One candidate at a time, GLLB-SC calculations in GPAW give the minimum direct gap of 9 crystals with the wurtzite structure, until one reaches 4.160 eV within 0.200 eV. Before the calculations, each structure was relaxed with LDA. For all candidates, the mean atomic mass is known beforehand:

```
candidate  mean atomic mass (u)
AlP                       28.98
SnC                       65.36
SiC                       20.05
GaN                       41.87
ZnS                       48.72
GaAs                      72.32
ZnO                       40.69
AlN                       20.49
BN                        12.41
```

The choice is guided by earlier results for crystals with the wurtzite structure: where the mean atomic mass is higher, the minimum direct gap is mostly smaller. First, GaAs is calculated: 1.155 eV. The value is below the target. A candidate with a lower mean atomic mass, ZnS at 48.72 u, gives 4.069 eV. With the target of 4.160 eV met within tolerance, this crystal ends the search. In total, two runs were made.